Among 10 crystals with the rock-salt structure, I searched for one whose band gap equals 3.8 eV to within 0.1 eV, using PBE0@PBE calculations in GPAW, one candidate at a time. The crystal structures had been relaxed with PBEsol before these calculations. Each candidate's mean atomic mass is known in advance, as shown in the table below.

| candidate | mean atomic mass (u) |
|---|---|
| NaH | 12 |
| CsH | 67 |
| SrS | 60 |
| LiH | 4 |
| RbH | 43 |
| MgSe | 52 |
| BaSe | 108 |
| CaSe | 60 |
| KH | 20 |
| CaO | 28 |

In earlier results for crystals with the rock-salt structure, the ones whose mean atomic mass is higher mostly have a band gap that is smaller. This trend, which I apply only within crystals with the rock-salt structure, guided the choice. For the first candidate, LiH, the calculation gives 4.6 eV. Since the result exceeds the target, the next candidate has a higher mean atomic mass. I took CaO (28 u) and obtained 6.4 eV. The result for CaO moved away from the target, contrary to the rule of thumb, so the mean atomic mass is clearly not the only factor. I continued the search from here. To bring the result down, I turned to BaSe, which has a higher mean atomic mass of 108 u. Its result is 3.4 eV. To raise the result, I turned to CsH, which has a lower mean atomic mass of 67 u. Its result is 3.8 eV. The search therefore ends here, with this crystal as the one sought.